## Finding a crystal with the right transverse speed of sound among crystals of space group Cm that contain sulfur

Our goal is to find, among 10 crystals of space group Cm that contain sulfur, a crystal with a transverse speed of sound of 1.331 km/s, to within 0.050 km/s. The transverse speed of sound is calculated with PET-OMAD-S in UPET, one candidate at a time. Here is the mean nearest-neighbour distance for each candidate, known from earlier calculations:

```json
[
  {"candidate": "Cd5SeS4", "mean nearest-neighbour distance (Å)": 2.5330},
  {"candidate": "Ti5Se3S", "mean nearest-neighbour distance (Å)": 2.5008},
  {"candidate": "Li2TiCu2S4", "mean nearest-neighbour distance (Å)": 2.2947},
  {"candidate": "AlGa3Te2S4", "mean nearest-neighbour distance (Å)": 2.3439},
  {"candidate": "Zn2Cd3Se2S3", "mean nearest-neighbour distance (Å)": 2.4270},
  {"candidate": "Zn4TeSe2S", "mean nearest-neighbour distance (Å)": 2.4001},
  {"candidate": "MgCd2Hg3S6", "mean nearest-neighbour distance (Å)": 2.4970},
  {"candidate": "Cd4TeSe2S", "mean nearest-neighbour distance (Å)": 2.6014},
  {"candidate": "Hg4TeSe2S", "mean nearest-neighbour distance (Å)": 2.6185},
  {"candidate": "TaNbSbPS2", "mean nearest-neighbour distance (Å)": 2.4848}
]
```

Earlier results give a useful rule for crystals of space group Cm that contain sulfur: where the mean nearest-neighbour distance is larger, the transverse speed of sound is mostly lower. We let this guide the choice.

1. The first candidate is Zn2Cd3Se2S3, which gives 2.035 km/s.
2. Too high. Cd5SeS4, whose mean nearest-neighbour distance is 2.5330 Å, is larger in mean nearest-neighbour distance and gives 1.777 km/s.
3. The result exceeds the target, so a larger mean nearest-neighbour distance is needed. Hg4TeSe2S has 2.6185 Å and gives 1.264 km/s.
4. The linear estimate from the last two results is a mean nearest-neighbour distance of about 2.6073 Å. We take Cd4TeSe2S (2.6014 Å), the closest one left, and get 1.630 km/s.

Let's take stock after four runs. Going by the results so far and the rule we used to steer the search, the crystal we want should have a mean nearest-neighbour distance between 2.6014 Å and 2.6185 Å. None of the candidates we haven't tried yet falls in that window, so the search ends here without a match. The closest we got was Hg4TeSe2S, at 1.264 km/s.